Our goal is a crystal with a volume per atom of 15.900 Å³, allowing 0.600 Å³ either way. There are 12 crystals of four elements to choose from, and each calculation, done with PBE in VASP, covers one of them.

To guide the choice, we use the mean atomic mass, which is known for all candidates:

```
candidate            mean atomic mass (u)
SrY2SnO6 (R32)                       48.0
CaAl4PbSe8 (P422)                    70.5
Ca2SnPb3Sb2 (P-4m2)                 133.0
VGa4Co8Ni3 (R-3m)                    61.1
Zn4TeSe2S (Pm)                       72.4
Ta3Nb3Ru2C4 (P-3m1)                  89.3
BaCaCd2Si2 (Pmm2)                    76.4
Ba2TiRuO6 (Fm-3m)                    52.0
Y2AlInO6 (R3)                        41.6
HfTiW2O8 (Pmma)                      60.2
Bi2AsPO8 (C2)                        54.3
Lu2SiGeO7 (Pm)                       51.1
```

To choose the next candidate, we use a trend from earlier results for crystals of four elements: where the mean atomic mass is higher, the volume per atom is mostly larger too.

1. Starting with CaAl4PbSe8, we get 26.366 Å³.
2. Since the result exceeds the target, the next candidate has a lower mean atomic mass. This is Y2AlInO6 (41.6 u), which gives 12.651 Å³.
3. From the last two results, a straight line points to a mean atomic mass of about 48.4 u. Among those left, SrY2SnO6 is closest with 48.0 u. The calculation gives 15.562 Å³.

The result is close enough, so the search can stop here with this crystal.